For NiSe (P4_2/mmc), the strain along [001] under uniaxial stress is sought that brings the uniaxial stress to -2.4 GPa, within 0.2 GPa, using PBEsol calculations in Quantum ESPRESSO 7.5. Only the settings -3, -1.5, +1.5 and +3 % can be computed.

The search starts at +3 %, which gives 2.3 GPa. The value so far is too high. Since more stretching needs more tensile stress, the next run uses -1.5 %, which gives -1.4 GPa. Drawing a straight line through the last two points puts the target near -2.7 %. At -3 %, the nearest available setting, the value is -2.5 GPa. The value falls within the tolerance, and no further runs are needed.